## The strain normal to the plane of Re (hcp) as a function of biaxial strain in the (0001) plane, and where it hits the target

This search concerns Re (hcp): which biaxial strain in the (0001) plane gives a strain normal to the plane of −0.942 %, within 0.200 %? Each run is a PBEsol calculation in Quantum ESPRESSO. The settings available for the runs are -2.4, -1.2, +1.2 and +2.4 %, and no others.

At −1.2 %, the first result is 0.732 %. Because a crystal that is stretched in a plane usually gets thinner across it and the current value is too high, the next setting to try is +1.2 %. This yields −0.862 %. This is within the tolerance, so the search ends here.